**Finding the biaxial strain in the (010) plane that gives TaNbP2 (Cm) a target volume per atom**

We want to find the biaxial strain in the (010) plane at which TaNbP2 (Cm) has a volume per atom of 16.19 Å³, give or take 0.02 Å³. The runs use PET-OMat-S in UPET. The settings available for a run are -0.8, 0, +0.8 and +1.6 %, and nothing in between.

At 0 %, the first calculation comes out at 16.04 Å³. Running +0.8 % next gives 16.19 Å³. This setting was chosen because the value was too low and stretching a crystal usually gives it more volume. This is within the tolerance of the target, so the search stops here.